The target is a density of states near the Fermi level of 0.406 states/eV per atom for NbMoN2 (P-6m2), to within 0.005 states/eV per atom. Runs with PBEsol in GPAW at different values of the thickness of a film with (11-20) faces are used to locate it. The available settings for this search are 4.4, 5.9, 7.3 and 8.8 Å, so the answer has to be taken from these alone.

We begin at 7.3 Å, which yields 0.416 states/eV per atom.

The first value is too high. A run at 4.4 Å is needed to establish the direction, and it gives 0.685 states/eV per atom.

The result went in the wrong direction, so we try 8.8 Å on the opposite side, which yields 0.403 states/eV per atom.

This lies within the tolerance, which completes the search.